Screening crystals that contain cadmium for a target basal-plane lattice thermal conductivity at 300 K

We look for a crystal among 15 crystals that contain cadmium whose basal-plane lattice thermal conductivity at 300 K is 6.36 W/(m K), to within 0.50 W/(m K). Each candidate is calculated in turn, using PET-OMat-S in UPET 0.3.1.

Below, the candidates are listed with their known mean atomic mass.

| candidate | mean atomic mass (u) |
|---|---|
| SrCd2As2 (P-3m1) | 92.46 |
| Mg2ZnCdS4 (P3m1) | 44.33 |
| Cd3Te2S (P3m1) | 104.08 |
| Cd5TeSeS3 (R3m) | 86.48 |
| Zn2CdS3 (I-4m2) | 56.56 |
| Mg2ZnCdO4 (P3m1) | 36.30 |
| Cd3Se2S (P3m1) | 87.87 |
| Cd5HgTe4Se2 (P3m1) | 119.25 |
| Mg2ZnCdTe4 (P3m1) | 92.10 |
| Cd2TeSe (P-4m2) | 107.85 |
| CdPbP2 (I-42d) | 95.39 |
| Al4CdAs4Te (R3m) | 64.76 |
| Zn2Cd2Te3Se (P3m1) | 102.17 |
| ZnCd5Te4Se2 (P3m1) | 107.98 |
| Mg2ZnCdSe4 (P3m1) | 67.79 |

The choice of candidates follows a trend seen in earlier results for crystals that contain cadmium. In these, a higher mean atomic mass usually comes with a lower basal-plane lattice thermal conductivity at 300 K. The search begins with Mg2ZnCdS4, which gives a basal-plane lattice thermal conductivity at 300 K of 9.44 W/(m K). Too high, so we move to a higher mean atomic mass. The candidate is Al4CdAs4Te, at 64.76 u. The calculation yields 10.86 W/(m K). For Al4CdAs4Te, the result went the wrong way. The mean atomic mass alone does not determine the outcome. With the value too high, Cd5TeSeS3 is tried next for its higher mean atomic mass of 86.48 u. Result: 3.53 W/(m K). The result falls short of the target. So we choose Mg2ZnCdSe4, whose mean atomic mass is lower at 67.79 u. Its result is 5.98 W/(m K). This crystal fulfils the target of 6.36 W/(m K). The search is complete.